Finding the biaxial strain in the (001) plane at which AlRu (CsCl type) reaches a given minimum optical phonon frequency

Calculations with PBEsol in VASP 6.6.1 are used to find a biaxial strain in the (001) plane for AlRu (CsCl type). At that setting, the minimum optical phonon frequency should equal 333.6 cm⁻¹ within 2.0 cm⁻¹. The choice of setting is limited. A run can be made at -2.4, -1.2, +1.2 and +2.4 % only.

The first setting is +1.2 %. It gives 311.3 cm⁻¹.

The value is too low, but one run gives no direction. A further run at +2.4 % is needed. It yields 299.9 cm⁻¹.

A straight line through the two latest results suggests about -1.1 %. Since -1.2 % is the nearest setting, we run there. It gives 328.6 cm⁻¹.

Progress was made, but not enough. Moving further, to -2.4 %, we obtain 333.6 cm⁻¹.

The target of 333.6 cm⁻¹ is thus met. The search required four runs.